Among 11 crystals of space group C2/m, we look for a volume per atom of 19.66 Å³ within 0.40 Å³, running SevenNet-0 calculations in SevenNet for one candidate at a time.

The table below lists the mean atomic mass of each candidate, which is already known.

| candidate | mean atomic mass (u) |
|---|---|
| ZrSi3O8 | 25.29 |
| TiO | 31.93 |
| LiInO | 45.92 |
| InBiO3 | 74.36 |
| KNbO3 | 36.00 |
| Ta3Nb2C5 | 78.87 |
| Mg2Bi2O7 | 52.60 |
| Fe4Ni3Pt | 74.32 |
| Ba2BiSbS6 | 79.78 |
| Hf2SiGeO8 | 48.81 |
| Bi4AsBrO4 | 105.47 |

The choice follows a trend from earlier results for crystals of space group C2/m: where the mean atomic mass is higher, the volume per atom is mostly larger.

1. First we calculate Mg2Bi2O7 and obtain 15.60 Å³.
2. To bring the value up, we take Fe4Ni3Pt, a crystal with a higher mean atomic mass of 74.32 u. The result is 11.80 Å³.
3. Against the rule of thumb, Fe4Ni3Pt takes us further from the target. The mean atomic mass is clearly not all that counts, and we go on. We are below the target and move to a higher mean atomic mass: Bi4AsBrO4, at 105.47 u, yields 19.61 Å³.

This crystal meets the criterion, and the search closes.